**Target density of ZrB2 (P6/mmm): scan over biaxial strain in the (0001) plane**

The task was to find the biaxial strain in the (0001) plane at which the density of ZrB2 (P6/mmm) reached 6.30 g/cm³, within 0.02 g/cm³. This was answered with calculations using PBE in VASP. Calculations were possible only at -3.6, -2.4, -1.2 and 0 %, so the search was restricted to these settings.

We started at 0 %, which gave 6.07 g/cm³. The value at that point was too low. Since stretching a crystal usually lowers its density, the next run used -1.2 %, which gave 6.18 g/cm³. Drawing a straight line through the last two results gave about -2.5 % for the target. The run at -2.4 %, the nearest possible setting, gave 6.29 g/cm³. This met the requirement, and no further runs were made.